Which of these 12 crystals that contain lanthanum has a shear modulus of 73.93 GPa, within 2.00 GPa? We calculate the shear modulus one candidate at a time with MACE-MPA-0 in MACE. Here is the volume per atom of every candidate, as found in earlier calculations.

| candidate | volume per atom (Å³) |
|---|---|
| La2GaCu (P4/mmm) | 25.510 |
| La4Sn3 (I-43d) | 33.527 |
| LaNbSn2O6 (C2/m) | 16.070 |
| LaGdV2O8 (I-4m2) | 14.951 |
| La2Cd3Pt3 (Amm2) | 23.639 |
| LaSc2InO6 (R3) | 14.588 |
| LaGe3 (Cu3Au type) | 22.049 |
| LaLu2YO6 (P-3m1) | 15.480 |
| LaY2ScSi4O14 (C2) | 13.366 |
| LaLuTaAsO8 (Cm) | 12.794 |
| LaAl3O6 (R3) | 10.307 |
| LaCo4Ni (Cmmm) | 14.581 |

Previous calculations on crystals that contain lanthanum show a pattern: where the volume per atom is larger, the shear modulus is mostly lower. This steers our choice.

The first candidate is La4Sn3, and it gives 23.58 GPa.

The value is too low, so we went for LaNbSn2O6, which has a smaller volume per atom of 16.070 Å³. It gives 37.57 GPa.

Too low. Going to a smaller volume per atom, we tried LaAl3O6 (10.307 Å³) and got 95.41 GPa.

The straight line through the last two results reaches the target at a volume per atom of about 12.447 Å³, so LaLuTaAsO8, with 12.794 Å³, is next. It comes out at 74.59 GPa.

This is the one we were looking for, found after four runs.